Calculations with GFN1-xTB in tblite 0.8.0 were used to find the biaxial strain in the (11-20) plane giving BP (wurtzite) a minimum direct gap of 2.350 eV, within 0.030 eV. Only the settings -3.6, -2.4, -1.2 and 0 % were available for the runs.

The search began at 0 %, which gave 2.621 eV. With the first run already at the end of the available settings and its result too high, only one side was left to search. The run at -1.2 % followed and gave 2.502 eV. A linear estimate from the last two runs put the target at about -2.7 %. The run was made at -2.4 %, the nearest available, and gave 2.335 eV. This was close enough to 2.350 eV, and the search was closed after three runs.